Suppose we need the volume per atom of Al2InN3 (P-3m1) to be 9.6 Å³, within 0.1 Å³. Calculations with PBE in GPAW 26.7.0 tell us which biaxial strain in the (0001) plane achieves this. Calculations are available only at the following settings: -2, -1, 0, +1 and +2 %.

At 0 %, the first run gives 9.9 Å³. The value so far is too high. Since stretching a crystal usually gives it more volume, the next setting to try is -1 %, which gives 9.8 Å³. Following a straight line through the previous two results leads to about -3.0 %, so the next run is at -2 %. It gives 9.6 Å³. With that, the target is met within the tolerance, and the search ends.